The task is to find, among 13 crystals with the bcc structure, one whose elastic constant C12 is 33.2 GPa within 7.0 GPa. Candidates are calculated one by one with PET-OMAD-S, using UPET.

As a starting point, the mean nearest-neighbour distance of each candidate is taken from earlier calculations and shown in the table.

```
candidate  mean nearest-neighbour distance (Å)
W                                       2.7325
Zr                                      3.0467
V                                       2.5617
Mo                                      2.7107
Mg                                      3.0760
In                                      3.2255
Rb                                      4.7870
Tl                                      3.3324
Au                                      2.8045
K                                       4.5092
Ta                                      2.8417
Ag                                      2.7898
Na                                      3.6109
```

Earlier results for crystals with the bcc structure show that those with a larger mean nearest-neighbour distance mostly have a lower elastic constant C12. This trend guides the choice of candidates.

Calculated first, W has an elastic constant C12 of 222.5 GPa.

The result lies above the target. The next candidate therefore has a larger mean nearest-neighbour distance, namely K at 4.5092 Å, and gives 6.1 GPa.

Being too low, the value points to a smaller mean nearest-neighbour distance. Accordingly, Tl (3.3324 Å) is calculated next, giving 33.1 GPa.

Here the target of 33.2 GPa is met, and the crystal in question has been found after three runs.